Using VASP 6.6.1 with LDA, I determine at which share of Se replaced by S the band gap of CdSe (wurtzite) is 0.396 eV, to within 0.030 eV. All structures used here had first been relaxed with PBEsol. My calculations are restricted to the settings 0, 16.7, 50, 83.3 and 100 %, so I cannot evaluate any value in between.

I begin with a run at 16.7 % and obtain 0.487 eV. The value is too high, but I do not yet know the direction. At 50 %, I obtain 0.669 eV. I estimate the target at about 0 % with a straight line through the previous two runs. Running at 0 %, the nearest setting, I obtain 0.415 eV. The result lies within the tolerance. I end the search after three runs.